The question is at which strain along [010] under uniaxial stress the volume per atom of CrB (Cmcm) reaches 8.204 Å³, within 0.009 Å³. Calculations with r2SCAN in the unnamed plane-wave code answer it. Calculations are available only at -2, -1, 0, +1 and +2 %, so the answer must be chosen from these settings.

At -1 %, the starting point, the result is 8.164 Å³. The value so far is too low. Since stretching a crystal usually gives it more volume, the next run uses 0 %, which gives 8.209 Å³. This agrees with the target of 8.204 Å³ within the tolerance, so the search ends after two runs.